Which of 10 crystals that contain zirconium has a mean nearest-neighbour distance of 2.114 Å, within 0.040 Å? The mean nearest-neighbour distance is calculated with PET-OMAD-S in UPET 0.3.1 for one candidate at a time.

The following table gives the known mean atomic mass of every candidate.

```
candidate           mean atomic mass (u)
Sr2ZrO4 (I4/mmm)                    47.2
ZrNb3Si2C6 (P3m1)                   41.5
ZrTi2 (I4/mmm)                      62.3
ZrHg3 (Cu3Au type)                 173.2
ZrHfMo4O16 (C2/m)                   41.3
ZrSi3GeSnN8 (R3m)                   34.2
ZrHf2TiO8 (R3m)                     52.0
ZrHf3Si8 (Cm)                       70.9
ZrWC2 (R-3m)                        74.8
ZrHfGe2 (P4/mmm)                   103.7
```

Previous results for crystals that contain zirconium show mean atomic mass and mean nearest-neighbour distance rising mostly together, those with a higher mean atomic mass having a larger mean nearest-neighbour distance. This guides the selection.

For ZrHfGe2, the first candidate, the calculated mean nearest-neighbour distance is 2.693 Å. Since the value is too high, ZrHf2TiO8 is chosen next for its lower mean atomic mass of 52.0 u. It yields 2.122 Å. This crystal meets the target, and the search ends after two runs.